## Finding the biaxial strain in the (0001) plane at which Zr2AlC (P6_3/mmc) reaches a target mean nearest-neighbour distance

Finding the biaxial strain in the (0001) plane at which the mean nearest-neighbour distance of Zr2AlC (P6_3/mmc) is 2.4557 Å, within 0.0020 Å, took several PBEsol calculations in VASP, which I describe below. The settings open to us are -3, -2, -1 and 0 %, and no other values can be run.

I started at 0 % and got 2.4682 Å. Since the value was too high and stretching a crystal usually moves its atoms apart, the sensible next step was -1 %. It gave 2.4595 Å. Since the last step helped but did not go far enough, I pushed on to -3 %, where the result was 2.4437 Å. I then tried -2 %, between -3 % and -1 %, since the target lies between the results at those two settings. The result was 2.4511 Å. The search ended without a match. The target of 2.4557 Å lies between the results for the neighbouring settings -2 % and -1 %, but neither comes within the tolerance. -1 % is the closer one, giving 2.4595 Å. Interpolating linearly between the two, the target would be reached at about -1.5 %.